Among 10 crystals of space group R3m, which one has a minimum direct gap of 1.7 eV, to within 0.1 eV? Each candidate is calculated in turn with r2SCAN, using the unnamed code. Earlier calculations give the volume per atom of each candidate, as listed in the table below.

| candidate | volume per atom (Å³) |
|---|---|
| GeSnSeS | 24.80 |
| Si3Ge11 | 22.16 |
| ZrTiPb2O6 | 13.52 |
| Cd2TeS | 30.08 |
| ZrSnSe3 | 30.29 |
| ScIn3N4 | 15.29 |
| ScZnAsSe | 25.66 |
| Zn2TeSe | 25.62 |
| AlBN2 | 8.20 |
| AlGaIn2P4 | 23.00 |

In earlier results for crystals of space group R3m, crystals with a larger volume per atom have usually had a smaller minimum direct gap. The search makes use of this trend.

1. The first candidate is GeSnSeS, whose minimum direct gap comes out at 0.4 eV.
2. Since the value is too low, we try ScIn3N4, whose volume per atom is smaller at 15.29 Å³. The result is 0.7 eV.
3. This is too low, so the next candidate should have a smaller volume per atom: AlBN2, with 8.20 Å³. It gives 4.6 eV.
4. The last two results, joined by a straight line, point to a volume per atom near 13.47 Å³. We therefore try ZrTiPb2O6 (13.52 Å³), the nearest remaining candidate, and obtain 3.2 eV.

After four runs, the search stops without a match. Judging by the results so far and the rule that guided the search, the crystal we want should have a volume per atom between 13.52 Å³ and 15.29 Å³, but none of the untried candidates falls in that range. The closest result was that of ScIn3N4, at 0.7 eV.